On the pressure required for a chosen band gap in NaMgAs (P4/nmm)

This study identifies, by calculation, the pressure required for the band gap of NaMgAs (P4/nmm) to equal 1.103 eV within 0.010 eV. All runs use WC as implemented in Quantum ESPRESSO 7.5. The geometries used here were obtained from earlier relaxations with PBEsol. The settings considered here are limited to 0, 0.5, 1 and 2 GPa.

Starting at 0 GPa, we obtain 1.003 eV. The starting setting lay at the end of the available range and produced a value that was too low. Only settings on one side are thus admissible, and 1 GPa, tested next, gives 1.103 eV. Agreement with 1.103 eV is thus achieved within the tolerance, concluding the search after two runs.